This memo describes a search for the pressure at which NaBiO2 (P4mm) has a band gap of 1.24 eV, with a tolerance of 0.02 eV. The calculations use PBE in GPAW. Only the following settings can be evaluated: 0, 2.5, 5 and 7.5 GPa.

The search begins at 2.5 GPa, which gives 1.05 eV.

The value is too low, and one run alone does not indicate the direction of change. A second run at 0 GPa gives 1.24 eV. This is within the tolerance of the target, and the search ends.